**Selecting from crystals that contain zinc by their minimum direct gaps**

This section searches 15 crystals that contain zinc for one with a minimum direct gap of 4.143 eV, to within 0.200 eV. Candidates are calculated one at a time with PBE0@PBE in GPAW 26.7.0. The crystal structures were not relaxed with the method used for the properties but, in a preceding step, with r2SCAN. The table below lists the candidates together with their mean atomic mass, which is already known.

| candidate | structure | mean atomic mass (u) |
|---|---|---|
| MgZn2CdSi2O8 | C2 | 32.3 |
| ZnSiO3 | R-3 | 28.3 |
| Zn4SiSnO8 | I-4 | 38.3 |
| Zn2BeSeS2 | Imm2 | 47.1 |
| SrCa3Zn2N4 | Amm2 | 39.5 |
| HfZn4SnO8 | P2/m | 49.1 |
| ZnCdTe2 | Pmn2_1 | 108.2 |
| ZnHgS2 | P3m1 | 82.5 |
| ZnHgS2 | P6_3mc | 82.5 |
| ZnCd2SeS2 | Imm2 | 72.2 |
| ZnO | rock salt | 40.7 |
| ZnO | wurtzite | 40.7 |
| ZnCd5S6 | Cm | 68.3 |
| Zn5Hg3SeS7 | P3m1 | 77.0 |
| ZnCO3 | R-3c | 25.1 |

Among crystals that contain zinc, earlier results show that those with a higher mean atomic mass mostly have a smaller minimum direct gap. This trend guided the choice of candidates. The first calculation is made for Zn4SiSnO8 and gives 4.388 eV. As this is above the target, the next candidate is ZnO (rock salt), whose mean atomic mass of 40.7 u is higher. Its calculation yields 4.431 eV. Against the rule of thumb, ZnO (rock salt) lies further from the target than the previous candidate. Evidently the mean atomic mass is not all that counts, and further candidates are considered. Since the result lies above the target, the next candidate should have a higher mean atomic mass. This is Zn2BeSeS2, with 47.1 u, and its calculation gives 4.429 eV. With the result too high, HfZn4SnO8 is chosen next for its higher mean atomic mass of 49.1 u. It gives 4.181 eV. With this result the search is complete: this crystal is the one that was looked for, and it took four runs to find it.